### Tuning the mean nearest-neighbour distance of ZrN (rock salt) by strain along [110] under uniaxial stress

The workflow varies the strain along [110] under uniaxial stress for ZrN (rock salt). It stops when the calculated mean nearest-neighbour distance is within 0.0007 Å of 2.2841 Å. All runs use rev-vdW-DF2 in CP2K 2026.2. The available settings are limited to -2.4, -1.6, -0.8 and 0 %.

The search starts at 0 %. The result is 2.2978 Å. The current value is too high. It is known that stretching a crystal usually moves its atoms apart. The search therefore moves to -0.8 %, which gives 2.2930 Å.

The linear estimate through the two latest points is -2.28 %. Rounded to an available setting, this is -2.4 %. The calculation there gives 2.2839 Å. This meets the tolerance. The workflow ends the search.